Calculations with VASP at the PBE+D3(BJ) level are employed to determine the biaxial strain in the (0001) plane at which the mean nearest-neighbour distance of InSe (P-6m2) equals 2.6673 Å within 0.0020 Å. Only the settings -2, -1, 0, +1 and +2 % are accessible to the calculations, which restricts the comparison to these points.

The search begins at +2 %, where the result is 2.6801 Å. The result so far was too high, and since stretching a crystal usually moves its atoms apart, the next run used 0 %, which gave 2.6618 Å. A linear estimate based on the two latest runs gives roughly +0.6 %, and the calculation at the closest available setting, +1 %, returns 2.6712 Å. The target of 2.6673 Å falls between the results for 0 % and +1 %, two neighbouring settings, and since neither is within the tolerance, the search concluded without a match. The closest result is that of +1 %, at 2.6712 Å, while a straight line between the two points meets the target at about +0.6 %.